Calculations with WC in SIESTA are used to answer one question: at which biaxial strain in the (11-20) plane does ZnTe (P6_422) reach a strain normal to the plane of 1.30 %, within 0.20 %? Not every setting can be computed. The runs are limited to -2.4, -1.2, +1.2 and +2.4 %.

At +2.4 %, the starting point, the value comes out as -1.99 %. Here the result is too low. Since a crystal that is stretched in a plane usually gets thinner across it, we can tell where to look rather than guess. The next run uses -1.2 %, and it yields 1.20 %. The result lies within the tolerance, so no further runs are needed.